This part of the report searches for the strain along [100] under uniaxial stress that gives Sn (I4/mmm) a volume per atom of 27.449 Å³, within 0.020 Å³, based on calculations with MACE-MPA-0 in MACE. Only the settings -3.6, -2.4, -1.2 and 0 % were available for the runs.

I started with a run at -3.6 %, which gives 27.594 Å³. Run one used an end setting and came out too high. That leaves settings on one side only. Next is -1.2 %, which gives 27.492 Å³.

The last two runs give a straight line that meets the target at roughly -0.2 %, and the run at the closest available setting, 0 %, gives 27.389 Å³. Neither -1.2 % nor 0 % meets the tolerance, although the target of 27.449 Å³ lies between their results and the two settings are neighbours. The closest result is 27.492 Å³, from -1.2 %. Drawing a straight line between both results gives about -0.7 % for the target.

To give a complete picture, the runs are set out below in the same order in which they were made.

| strain (%) | volume per atom (Å³) |
|---|---|
| -3.6 | 27.594 |
| -1.2 | 27.492 |
| 0 | 27.389 |